Screening sheets that contain sulfur for a specified minimum direct gap

Of 13 sheets that contain sulfur, which reaches a minimum direct gap of 1.094 eV, within 0.090 eV? Calculations with r2SCAN+D3(BJ) in VASP answer this, one candidate at a time.

Earlier calculations provide the mean nearest-neighbour distance listed below for each candidate.

| candidate | form | mean nearest-neighbour distance (Å) |
|---|---|---|
| Hf2TiSe3S3 | 2 layers | 2.5239 |
| W2MoSe2S4 | 2 layers | 2.4274 |
| Ga2In2SeS3 | single layer | 2.3876 |
| ZrHfSe3S | 3 layers | 2.6075 |
| W3TeSe2S3 | single layer | 2.4743 |
| Ga4SeS3 | single layer | 2.3475 |
| W3Se2S4 | single layer | 2.4323 |
| Bi2S3 | 3 layers | 2.7728 |
| Sc2Te2S | 2 layers | 2.7110 |
| Bi3SbTe4S2 | 2 layers | 2.9284 |
| Hg4TeSO8 | single layer | 1.8066 |
| WMo3S8 | 2 layers | 2.3998 |
| W2SnSe2S4 | 2 layers | 2.4622 |

Within sheets that contain sulfur, earlier results show mean nearest-neighbour distance and minimum direct gap mostly moving in opposite directions, a larger mean nearest-neighbour distance with a smaller minimum direct gap. This guides the search.

For Bi3SbTe4S2, the first candidate, the minimum direct gap is 0.742 eV. The value lies below the target, so Bi2S3 is chosen for its smaller mean nearest-neighbour distance, 2.7728 Å. It yields 1.070 eV. That is close enough to the target, and this crystal is the one looked for.